This section follows a search for the strain along [110] under uniaxial stress at which the maximum zone-centre phonon frequency without LO shift of WO3 (P4/ncc) equals 1081 cm⁻¹ within 1 cm⁻¹, using r2SCAN in the unnamed plane-wave code. The calculations can only be run at the following settings: -3, -1.5, 0, +1.5 and +3 %.

At 0 %, the starting point, the result is 1078 cm⁻¹. This value lies below the target. One run alone does not tell us in which direction to go, so we try −3 % next and obtain 1086 cm⁻¹.

Drawing a straight line through the last two results, we expect the target near −1.1 %. We run the closest available setting, −1.5 %, and obtain 1081 cm⁻¹. This is within the tolerance of the target, so the search ends here.